**Solving for biaxial strain in the (010) plane: the Fermi velocity of TiVN2 (Pmm2)**

For TiVN2 (Pmm2), we search for the biaxial strain in the (010) plane at which the Fermi velocity equals 2.180 ×10⁵ m/s within 0.009 ×10⁵ m/s. All runs use LDA in VASP. Only -1, 0, +1 and +2 % are available as settings for the runs.

The search begins at 0 %, which gives 2.239 ×10⁵ m/s. This exceeds the target, and one point cannot tell the direction. A second run at -1 % gives 2.306 ×10⁵ m/s. The linear estimate from the last two runs points to about +0.9 %. We run at +1 %, the closest available setting, and obtain 2.177 ×10⁵ m/s. That is close enough to the target 2.180 ×10⁵ m/s, and the search ends. It takes three runs in total.

The following table collects the runs in the sequence in which they are carried out.

```
strain (%)  mean Fermi velocity (×10⁵ m/s)
0                                    2.239
-1                                   2.306
1                                    2.177
```